# Looking through films with (010) faces that contain oxygen for a given ionisation energy

This section describes a search among 10 films with (010) faces that contain oxygen for an ionisation energy of 7.2 eV, allowing 0.1 eV. Candidates are calculated one at a time with PBE in VASP 6.6.1.

The following table gives the mean nearest-neighbour distance for each candidate. All values come from earlier calculations.

```
candidate        crystal structure                    film  mean nearest-neighbour distance (Å)
Li3Zn2SbO6(010)               C2/m                   9.2 Å                               2.0170
RbAlO2(010)                 Pna2_1                   4.0 Å                               1.9739
Cs3ClO(010)                   Pnma                   4.5 Å                               2.8007
AlGaCu2O4(010)                C2/m                   5.9 Å                               1.8505
Si2TeC2O7(010)                   –  8 Å, Te at the surface                               1.4900
Zr2HfO6(010)                     –  8 Å, Hf at the surface                               2.0191
Zr2SnO6(010)                     –  8 Å, Sn at the surface                               2.0270
TiVO4(010)                    Cmmm                   6.6 Å                               1.8493
CaV2O6(010)                   C2/m                   3.7 Å                               1.7615
Ge2N2O(010)                 Cmc2_1                   8.8 Å                               1.7850
```

For films with (010) faces that contain oxygen, earlier results indicate that the ionisation energy is mostly lower where the mean nearest-neighbour distance is larger. The choice of candidates follows this trend. For Ge2N2O(010), the first candidate, the calculation yields 6.6 eV. This is too low, so the next candidate should have a smaller mean nearest-neighbour distance. We take CaV2O6(010), with a mean nearest-neighbour distance of 1.7615 Å, and obtain 7.2 eV. This is close enough to the target of 7.2 eV, so this is the crystal we set out to find.